The question for Al2AsN (P4/mmm) is which strain along [100] under uniaxial stress puts its maximum zone-centre phonon frequency without LO shift at 471.0 cm⁻¹, allowing 0.9 cm⁻¹ either way. We find out with PBE+D3(BJ) calculations in CP2K. Only the settings -4.5, -3, -1.5 and 0 % were available for the calculations.

The first run, at 0 %, gives 490.1 cm⁻¹.

Because the starting setting was already at the edge of the range, a result that is too high leaves the search with only one direction to move in. Trying -1.5 % next gives 483.6 cm⁻¹.

A linear estimate from the last two runs puts the target near -4.4 %, so we run at -4.5 %, the closest setting available, and get 471.2 cm⁻¹.

That is close enough to the target of 471.0 cm⁻¹, and the search stops after three runs.

Below is the full list of runs from this part of the work, in chronological order.

| strain (%) | max. phonon at Γ, no LO shift (cm⁻¹) |
|---|---|
| 0 | 490.1 |
| -1.5 | 483.6 |
| -4.5 | 471.2 |